## Search for the strain along [110] under uniaxial stress that gives PbSe (rock salt) the wanted transverse strain

Using UPET with PET-MAD-S 1.6, a series of runs for PbSe (rock salt) was made to locate the strain along [110] under uniaxial stress that gives a transverse strain of −0.549 % to within 0.060 %. At -1.6, -0.8, +0.8 and +1.6 %, and at no other setting, runs could be performed.

A value of 0.292 % is obtained in the first run, at −0.8 %. The value obtained so far is too high. Since a crystal that is stretched in one direction usually shrinks across it, the next run uses +0.8 %, which gives −0.275 %. Joining the last two runs by a straight line gives an estimate of about +1.57 %, and the closest setting that can be used, +1.6 %, gives −0.557 %. Since this is within the tolerance, no further runs are needed, and the search is complete after three runs.

All runs described above are listed below in the order in which they were made.

| strain (%) | transverse strain (%) |
|---|---|
| −0.8 | 0.292 |
| 0.8 | −0.275 |
| 1.6 | −0.557 |